Aim: find the pressure at which CaCdCo4O8 (F-43m) has a density of 6.0 g/cm³, within 0.1 g/cm³. The runs use MACE-MPA-0 in MACE. The set-up allows 0, 5, 10 and 20 GPa only, so any answer has to come from one of these.

First run at 0 GPa: 5.5 g/cm³.
Because pressure raises the density, and the current value is too low, 5 GPa is the setting to try next. It gives 5.7 g/cm³.
The last two runs, joined by a straight line, point to roughly 12.5 GPa. Running at 10 GPa, the nearest available, gives 5.8 g/cm³.
Drawing a straight line through the last two points puts the target near 20.0 GPa. We run the nearest available setting, 20 GPa, and get 6.1 g/cm³.
Inside the tolerance, so no further runs are needed. Four runs in all.